# Screening of crystals that contain magnesium by bulk modulus

A search was made among 9 crystals that contain magnesium for a bulk modulus of 61.07 GPa, within 4.00 GPa, with each candidate calculated in turn using SevenNet-l3i5 in SevenNet. The following table records the mean nearest-neighbour distance of the candidates, taken from calculations made earlier.

| candidate | structure | mean nearest-neighbour distance (Å) |
|---|---|---|
| MgZn5O6 | P31m | 1.9982 |
| SrMg | CsCl type | 3.6291 |
| MgAlSi | P4/nmm | 2.6665 |
| Mg2GaAgS4 | Pmn2_1 | 2.3724 |
| Mg4Hg2TeSe5 | P3m1 | 2.6525 |
| Mg2Hg3S5 | Imm2 | 2.5091 |
| MgSnN2 | P3m1 | 2.0716 |
| Mg3CdO4 | Pm-3m | 2.2238 |
| MgZnCdO3 | P-3m1 | 2.1919 |

Earlier results for crystals that contain magnesium showed that those with a larger mean nearest-neighbour distance mostly had a lower bulk modulus, and this guided the choice of candidates.

The first calculation, for SrMg, yielded 22.47 GPa. To raise the result, a candidate with a smaller mean nearest-neighbour distance was selected, namely MgAlSi (2.6665 Å). It gave 58.65 GPa. This crystal matched the target of 61.07 GPa, and the search ended after two runs.